We look for a crystal with a density of 2.3 g/cm³, give or take 0.1 g/cm³, among 8 crystals of space group Cmcm. Each candidate is calculated in turn with PBE in VASP 6.6.1. The table below lists the mean atomic mass of each candidate, which is already known.

```
candidate  mean atomic mass (u)
RbCaYTe3                  99.54
CeNO4                     36.35
Ti2As2O                   52.32
CsNaCl2                   56.70
CdSeO4                    42.56
AlH3                       7.50
LiClO4                    17.73
Y3TaO7                    50.88
```

In crystals of space group Cmcm, as earlier results show, the density is mostly higher when the mean atomic mass is higher. This served as our guide in the search.

For CeNO4, the first candidate, the calculated density is 3.5 g/cm³.

Too high, so we move to a lower mean atomic mass. The candidate LiClO4 has 17.73 u and gives 2.3 g/cm³.

Since this crystal meets the target, we stop here.